Using PBEsol in GPAW, I searched for the biaxial strain in the (010) plane at which the density of SiGe (Pmma) equals 3.834 g/cm³, within a tolerance of 0.009 g/cm³. Please keep in mind that the runs are restricted to 0, +1, +2 and +3 %.

A first run at 0 % gave a value of 3.900 g/cm³.
It is known that stretching a crystal usually lowers its density. As the value was too high, the next run used +2 %, and the result was 3.783 g/cm³.
The last two runs, joined by a straight line, suggest about +1.1 %. At +1 %, the nearest setting available, the result was 3.840 g/cm³.
With this result the target is met within the tolerance, after three runs.